This section searches 14 crystals that contain silver for a density of 15.3 g/cm³, with a tolerance of 0.3 g/cm³. Each candidate is calculated in turn with EAM using LAMMPS 22 Jul 2025.

The candidates and their known mean atomic mass are listed in the table below.

```
candidate     structure  mean atomic mass (u)
Cu7Ag2Au3         P-4m2                   104
CoAg          CsCl type                    83
AgAu2Pd           F-43m                   152
AgPtMo6            Pm-3                   110
Ni2AgAu            P2/m                   106
TiAg               C2/m                    78
Al2Cu2Ag2Au3       P3m1                   110
Ag5Pt3               Pm                   141
AgAu4               P-1                   179
Co2CuAg            P4mm                    72
Co5CuAg2           P3m1                    72
AgAu4              C2/m                   179
Ag2AuPt3         P4/mmm                   166
CoCu5Ag2           P3m1                    74
```

The choice of candidates is guided by earlier results for crystals that contain silver, in which a higher mean atomic mass mostly coincides with a higher density.

The search starts with Co5CuAg2, whose density comes out as 9.2 g/cm³. Too low a value calls for a higher mean atomic mass, so Ag5Pt3 (141 u) follows. It gives 14.6 g/cm³. The last two results, joined by a straight line, point to a mean atomic mass of about 150 u. AgAu2Pd, with 152 u, is the closest remaining candidate and gives 15.3 g/cm³. This crystal fulfils the condition, which concludes the search.